This page tracks a search through 12 crystals of space group I4/mmm for a bulk modulus of 151 GPa within 6 GPa, with each candidate calculated separately in the unnamed plane-wave code at the PBEsol level.

Below is the volume per atom of every candidate as obtained in earlier calculations.

```
candidate     volume per atom (Å³)
YC2                           13.5
TiH2                           7.0
HfCu2Si2                      13.9
BaNbSb2                       28.9
V2In                          15.5
K2Na3Br5                      30.0
Ba2Ti2S5O                     20.0
Lu3InN4                       13.0
CsRbK2Nb4O12                  13.0
CaCu2                         17.5
Fe2NiPt5                      13.8
Nb5SbO6                       13.0
```

For crystals of space group I4/mmm, earlier results suggest that the volume per atom and the bulk modulus mostly move in opposite directions, so those with a larger volume per atom tend to have a lower bulk modulus. This guides the choice.

A first calculation for Fe2NiPt5 gives a bulk modulus of 248 GPa. That is too high, so a crystal with a larger volume per atom is next: BaNbSb2, whose volume per atom is 28.9 Å³. It gives 59 GPa. Fitting a straight line through the two most recent results gives a volume per atom of about 21.5 Å³, and the nearest remaining candidate, Ba2Ti2S5O at 20.0 Å³, yields 89 GPa. Below target. The next choice is HfCu2Si2, with a smaller volume per atom of 13.9 Å³. Its result is 162 GPa. Drawing a straight line through the two latest results suggests a volume per atom of roughly 14.8 Å³. The closest remaining crystal is V2In, at 15.5 Å³, which yields 147 GPa. This is within the tolerance, so V2In is the answer, with a value of 147 GPa.